Which of 10 crystals of four elements reaches a volume per atom of 13.65 Å³, within 0.30 Å³? We answer by computing candidates in turn with PBE in Quantum ESPRESSO. The table below lists the known mean atomic mass of each candidate.

| candidate | structure | mean atomic mass (u) |
|---|---|---|
| LaVSO2 | P4/mmm | 50.78 |
| HfNbSiC | R3m | 77.87 |
| Ti2MnCdO6 | R3 | 35.91 |
| AlGa2InSb4 | R3m | 96.04 |
| SrTiNi2Sb2 | R3m | 82.73 |
| Sr2HfSnO6 | Fm-3m | 56.84 |
| Sr2Si2GeO8 | P4bm | 33.23 |
| Sc3In3B2N8 | P3m1 | 38.31 |
| Al2Ga3InP6 | Cm | 46.98 |
| CsRbGeF6 | P3m1 | 45.00 |

Among crystals of four elements, those with a higher mean atomic mass mostly have a larger volume per atom, according to earlier results. The search uses this trend.

AlGa2InSb4 is calculated first. The result is 31.68 Å³. The result is too high. We therefore pick a crystal with a lower mean atomic mass: Sr2Si2GeO8, at 33.23 u. It gives 13.64 Å³. The target, 13.65 Å³, is thus met by this crystal. In total the search took two runs.